One at a time, 12 crystals of space group P3m1 are calculated with PET-OMAD-S in UPET 0.3.1 until one has a transverse speed of sound of 3.5 km/s, within 0.1 km/s. The mean atomic mass of each candidate is already known and is listed below.

```
candidate,mean atomic mass (u)
Zn3HgTe4,113.39
Hg2TeS,140.21
Si7Ge5,46.65
Zr2HfC2N,66.49
ZnHgS2,82.52
Sc2AlInN4,35.97
Ga3InSb3As,95.52
Ga5InAs5N,71.00
Ti2NbW3N6,68.68
AlGaInAs3,72.72
TaNb3N4,64.46
AlIn2SbAs2,88.04
```

In earlier results for crystals of space group P3m1, the transverse speed of sound was mostly lower where the mean atomic mass was higher. This rule, limited to crystals of space group P3m1, informs the selection. First candidate: AlIn2SbAs2. It gives 2.2 km/s. Since the value is too low, Si7Ge5 is chosen for its lower mean atomic mass of 46.65 u. Its result is 3.5 km/s. This is the crystal in question, and the search ends.